**The biaxial strain in the (0001) plane at which Zr2Ti4NbN7 (R-3m) reaches the wanted volume per atom**

Our aim was to tune the biaxial strain in the (0001) plane until the volume per atom of Zr2Ti4NbN7 (R-3m) came within 0.009 Å³ of 10.618 Å³. All runs were done in VASP with PBE. The runs were limited to 0, +0.5, +1 and +1.5 %, so no other settings were available to us.

At 0 %, the result is 10.495 Å³. Since stretching a crystal usually gives it more volume and our value was too low, it made sense to try +0.5 % next. That run gave 10.557 Å³.

From a straight line through the last two runs we expect the target at about +0.99 %. The nearest setting is +1 %, giving 10.619 Å³. We stopped here, since this result is within the tolerance. In total the search took three runs.